**Setting the volume per atom of MgSnO2 (P4mm) by means of pressure**

At which pressure does the volume per atom of MgSnO2 (P4mm) come to 15.457 Å³, within 0.100 Å³? The search answers this with LDA calculations in VASP. Calculations are available only at 0, 1, 2 and 4 GPa.

A first calculation at 0 GPa yields 16.792 Å³.
A result that is too high calls for a change of setting. The change is chosen because pressure lowers the volume per atom. 2 GPa is taken next. It yields 15.484 Å³.
The result matches the target of 15.457 Å³ within the tolerance. No further run is needed.